Searching crystals that contain rubidium for a crystal with a chosen band gap

One of 14 crystals that contain rubidium is wanted with a band gap of 3.272 eV, within 0.300 eV. Candidates are calculated one at a time with PBE0@PBE, using GPAW 26.7.0. The geometry of each crystal came from an earlier relaxation with PBEsol, a method other than the one used for the values here. The table below lists the mean atomic mass of each candidate, which is already known.

| candidate | structure | mean atomic mass (u) |
|---|---|---|
| RbInTe2 | I4/mcm | 113.9 |
| RbAgCl2 | P4/mmm | 66.1 |
| Cs3RbPd2C4 | Cm | 74.5 |
| Rb2TaNbO6 | Pmm2 | 54.1 |
| Rb2SiF6 | Fm-3m | 34.8 |
| CsRbSn2Pb2O7 | P3 | 75.6 |
| CsRbMg2F6 | P4/mmm | 38.1 |
| RbLuF4 | R-3m | 56.1 |
| RbTlO2 | R-3m | 80.5 |
| RbMgF3 | P6_3/mmc | 33.4 |
| Rb6TeSe2 | Immm | 88.7 |
| CsRbSnF6 | P3m1 | 50.1 |
| Rb2PtCl6 | Fm-3m | 64.3 |
| RbTlO | P4/nmm | 101.9 |

Past results for crystals that contain rubidium suggest that a higher mean atomic mass mostly comes with a smaller band gap. The search leans on that tendency when picking candidates. To start with, CsRbSnF6 is calculated and gives 8.622 eV. Since the value is above the target, the search moves to a crystal with a higher mean atomic mass, namely Rb6TeSe2 (88.7 u), which gives 3.388 eV. That is within the tolerance, so this crystal is the one the search was looking for, found after two runs.